At which biaxial strain in the (010) plane does the density of ZrO2 (P2_1/c) reach 5.44 g/cm³, within 0.01 g/cm³? I answer this question with MACE-MPA-0 calculations in MACE. For this question, I am limited to -1.6, -0.8, 0, +0.8 and +1.6 %.

A run at -0.8 % comes first, and it yields 5.59 g/cm³.

My result is too high at this point. Since stretching a crystal usually lowers its density, the next setting should be +0.8 %. It gives 5.49 g/cm³.

Fitting a straight line through the two latest runs, I estimate +1.60 %. At +1.6 %, the closest setting available, the value is 5.44 g/cm³.

With this I have reached 5.44 g/cm³ within the tolerance, after three runs in all.